## Which of the crystals of space group R-3m that contain oxygen has the wanted mean nearest-neighbour distance

Here we look for a crystal among 10 crystals of space group R-3m that contain oxygen with a mean nearest-neighbour distance of 2.40 Å, within 0.03 Å, calculating the mean nearest-neighbour distance with PBEsol in VASP 6.6.1 candidate by candidate. The table below gives the known mean atomic mass for each candidate.

```
candidate,mean atomic mass (u)
SrCa2P2O8,27.52
Cs2CdSeSO6,53.20
CoNi4Cu3O8,38.27
Gd2SeO,102.37
ScIn3Cd2O8,53.02
Mg3ZnO4,25.29
Ba2SrNb2O8,52.01
Zn2Al3InO8,32.47
RbYO2,51.59
HgPbO2,109.95
```

As a guide, earlier results show that crystals of space group R-3m that contain oxygen with a higher mean atomic mass mostly have a larger mean nearest-neighbour distance.

A first calculation for Zn2Al3InO8 yields a mean nearest-neighbour distance of 1.95 Å. To bring the value up, a crystal with a higher mean atomic mass is needed. Gd2SeO, with a mean atomic mass of 102.37 u, gives 2.57 Å. Too high. Moving to a lower mean atomic mass, the next choice is Cs2CdSeSO6 (53.20 u), which yields 1.97 Å. After three runs, the search ends without a match. The results so far and the rule that guided the search point to a mean atomic mass between 53.20 u and 102.37 u, but none of the untried candidates falls in that range. The closest result was that of Gd2SeO, at 2.57 Å.